The elastic constant C44 of LiF (rock salt) was to be brought to 78.5 GPa, within 0.9 GPa, by choosing the pressure. Each run used PBE in Quantum ESPRESSO 7.5. Runs were possible only at 0, 5, 10, 15 and 20 GPa.

The search started at 10 GPa, which gave 70.2 GPa. One run below the target left the direction open, so the next was made at 0 GPa. It gave 60.4 GPa. From a straight line through the last two points, the target lay at about 18.5 GPa. A run at the nearest available setting, 20 GPa, returned 78.2 GPa. This was within the tolerance, and the search for 78.5 GPa ended after three runs.